Target: a Fermi velocity of 6.23 ×10⁵ m/s, within 0.30 ×10⁵ m/s. Candidates: 14 crystals that contain beryllium. Method: PBE in GPAW, one calculation at a time. The mean atomic mass is known for all of them. It is listed below.

| candidate | mean atomic mass (u) |
|---|---|
| BeAu2 (I4/mmm) | 134 |
| BeFeNi2 (P4/mmm) | 46 |
| BePd (CsCl type) | 58 |
| BeTe (rock salt) | 68 |
| TiBeB (P-6m2) | 23 |
| BeAgPt2 (Heusler) | 127 |
| BeTe (NiAs type) | 68 |
| BeNi (CsCl type) | 34 |
| BeGaPt2 (Heusler) | 117 |
| BePt2Ge (Heusler) | 118 |
| TiBeCo2 (Heusler) | 44 |
| BePt2Si (Heusler) | 107 |
| BeCo2Si (Heusler) | 39 |
| BePbS2 (P4/mmm) | 70 |

Earlier data on crystals that contain beryllium help here. Those with a higher mean atomic mass tend to have a higher Fermi velocity. So the mean atomic mass points to the next candidate.

1. For BeNi, the first candidate, the calculation gives 4.46 ×10⁵ m/s.
2. Too low. Next comes a crystal with a higher mean atomic mass, BeTe (rock salt) (68 u). Result: 6.77 ×10⁵ m/s.
3. Draw a straight line through the last two results. The target falls at a mean atomic mass of roughly 60 u. Next: BePd, with 58 u. It gives 5.98 ×10⁵ m/s.

This is the crystal that was sought.